The question here is the biaxial strain in the (110) plane at which the volume per atom of TiRh (P4/mmm) comes to 14.09 Å³, within 0.02 Å³. It is answered by calculations with PET-OMAD-S in UPET 0.3.1. Calculations can be done at -3, -2, -1 and 0 % and at no other setting.

A first calculation at 0 % yields 14.40 Å³.

It is known that stretching a crystal usually gives it more volume. With the current value too high, the search continues at -2 %, which yields 14.19 Å³.

A straight line through the two latest results crosses the target near -3.0 %. The closest available setting is -3 %, and it yields 14.09 Å³.

This agrees with 14.09 Å³ to within the tolerance, and the search is complete.